This section shows how the pressure needed for a Fermi velocity of 7.99 ×10⁵ m/s in Mo (bcc) can be found by calculation. We accept a deviation of 0.02 ×10⁵ m/s and use PBE in CP2K. In the present case, a calculation can be run at 0, 5, 10 and 15 GPa only.

To begin with, we try 0 GPa, and the result is 7.86 ×10⁵ m/s. With the first run at an end of the range and its result too low, the remaining candidates lie on one side. 5 GPa is run next and gives 8.00 ×10⁵ m/s.

This is within the tolerance of the target, so the search ends here after two runs. Interpolation between the runs places the exact value of 7.99 ×10⁵ m/s at about 4.64 GPa.